### Finding the thickness of a film with (11-20) faces that gives FeNi (WC type) a chosen mean nearest-neighbour distance

The task here is to find the thickness of a film with (11-20) faces that brings the mean nearest-neighbour distance of FeNi (WC type) to 2.4127 Å, with a tolerance of 0.0010 Å. The answer comes from calculations with PBEsol using VASP. Calculations are available only at the following settings: 4.9, 6.2, 7.4 and 8.6 Å.

Our starting point is 4.9 Å, which gives 2.3916 Å. Since the first run already sat at one end of the range of settings and its value was too low, the remaining candidates all lie on one side of it. Of these, 6.2 Å comes next, and it gives 2.4054 Å.

The direction was right, but the step was too small. A run further on, at 7.4 Å, gives 2.4126 Å. The search therefore ends after three runs, since the result is within the tolerance.